The search here runs through 10 crystals of space group Pm-3m that contain carbon, looking for a density of states near the Fermi level of 0.12 states/eV per atom within 0.01 states/eV per atom. Each candidate is calculated in turn with r2SCAN, using GPAW 26.7.0. Earlier calculations already give the mean nearest-neighbour distance of each candidate, as the table shows.

| candidate | mean nearest-neighbour distance (Å) |
|---|---|
| Zr3TaC4 | 2.3188 |
| Y3PbC | 2.6550 |
| HfTa3C4 | 2.2522 |
| Ta3MoC4 | 2.2197 |
| ZnNi3C | 2.0240 |
| Hf3TaC4 | 2.2971 |
| Hf4CN3 | 2.2793 |
| Lu3AlC | 2.5546 |
| Lu3InC | 2.5735 |
| TaNb3C4 | 2.2366 |

Among crystals of space group Pm-3m that contain carbon, a larger mean nearest-neighbour distance has mostly gone together with a lower density of states near the Fermi level in earlier results, and that pattern guides the search. Starting with TaNb3C4, the calculation gives 0.33 states/eV per atom. Above the target, then. Next in line is Zr3TaC4, chosen for its larger mean nearest-neighbour distance of 2.3188 Å, and it gives 0.18 states/eV per atom. Since the value is above the target, Lu3InC follows, its mean nearest-neighbour distance of 2.5735 Å being larger. It returns 0.09 states/eV per atom. The last two points suggest, along a straight line, a mean nearest-neighbour distance near 2.4886 Å. Among those left, Lu3AlC is closest at 2.5546 Å, and its result is 0.12 states/eV per atom. This crystal fits, and the search ends here.